Finding the pressure that gives V (bcc) a target density of states near the Fermi level

At which pressure does the density of states near the Fermi level of V (bcc) come to 1.739 states/eV per atom, within 0.009 states/eV per atom? To answer this, PBE calculations are run in VASP at several settings. Only the settings 0, 5, 10 and 20 GPa can be computed.

The starting point is 10 GPa, and the result there is 1.691 states/eV per atom. This is below the target, and a single run does not show which way to move, so a second run is made at 5 GPa. It gives 1.737 states/eV per atom. The search is complete after two runs, because this value is within the tolerance.